Among 12 crystals that contain phosphorus, a crystal with a longitudinal speed of sound of 12.358 km/s ± 0.300 km/s is sought. Candidates are calculated one after another using VASP at the PBEsol level.

The table below lists the candidates together with their mean atomic mass, which is available beforehand.

```
candidate            mean atomic mass (u)
RbAg2PS4 (I-42m)                    57.55
B6PN5 (R3)                          13.82
In4BiSbP2 (Pmm2)                   106.50
Al6Sb3AsP2 (Pmm2)                   55.34
B4P3N (P-43m)                       18.77
BPS4 (I-4)                          28.34
Mg3Si2GeP3N3 (P31m)                 28.05
B3PN2 (P3m1)                        15.24
Al3As2P (P3m1)                      43.63
MgCuP (P4/nmm)                      39.61
Ta3NbP4 (C2)                        94.96
Mg6AsP3 (R-3m)                      31.37
```

In earlier results for crystals that contain phosphorus, the mean atomic mass and the longitudinal speed of sound mostly move in opposite directions: a higher mean atomic mass goes with a lower longitudinal speed of sound. This trend is used in selecting the next candidate. Starting with Mg6AsP3, a value of 6.746 km/s was obtained. As the last result is too low, B6PN5, with a lower mean atomic mass (13.82 u), was calculated next and gave 14.516 km/s. Joining the last two results by a straight line, the target corresponds to a mean atomic mass of approximately 18.69 u. The calculation for B4P3N, the nearest remaining candidate at 18.77 u, gave 11.926 km/s. To bring the value up, the next pick had a lower mean atomic mass. It was B3PN2, whose mean atomic mass was 15.24 u, and the result was 12.359 km/s. This crystal reproduces 12.358 km/s within the tolerance and is therefore the one that was looked for.